The share of O replaced by S at which Li2O (antifluorite) reaches the wanted mean nearest-neighbour distance

The question was at which share of O replaced by S the mean nearest-neighbour distance of Li2O (antifluorite) reaches 2.2394 Å, to within 0.0200 Å. I've tried to answer it with PET-MAD-S 1.6 calculations in UPET 0.3.1. The set-up only allows runs at 0, 25, 50, 75 and 100 %, so I can't check any intermediate values.

At 100 %, the starting point, the result was 2.4635 Å. The first run used a setting at one end of the range, and its result was too high. That leaves only the settings on one side, so I tried 50 % next, which gave 2.1719 Å.

As the target is bracketed by the runs at 50 % and 100 %, I chose a point in between, 75 %, which gave 2.2427 Å. That falls within the tolerance, so no further runs were needed. Interpolating between the runs, exactly 2.2394 Å would be reached at about 73.8 %.

All the runs are set out below in chronological order.

```
share replaced (%)  mean nearest-neighbour distance (Å)
100                                              2.4635
50                                               2.1719
75                                               2.2427
```